The mean nearest-neighbour distance of NaLiS2 (P3m1) is to be brought to 2.4778 Å, within 0.0010 Å, by varying the biaxial strain in the (0001) plane. Each run is a PET-OMat-S calculation in UPET 0.3.1. The accessible settings are limited to -1.5, -0.75, 0, +0.75 and +1.5 %.

A first run at +0.75 % yields 2.4700 Å. So far the value is too low, and stretching a crystal usually moves its atoms apart. Hence the next run uses +1.5 %. Result: 2.4773 Å. The target 2.4778 Å is met within the tolerance, and the search ends.